The aim here is to find the biaxial strain in its plane at which NiIBr (single layer) has a mean nearest-neighbour distance of 2.5953 Å, within 0.0020 Å. The calculations use PBEsol in GPAW. We only have calculations at 0, +1, +2 and +4 %, so those are the settings to choose from.

A first calculation at +2 % comes out at 2.6058 Å. The value so far is too high. Since stretching a crystal usually moves its atoms apart, the next setting to try is +1 %, which gives 2.5942 Å. That counts as a match for the target, and the search ends here after two runs.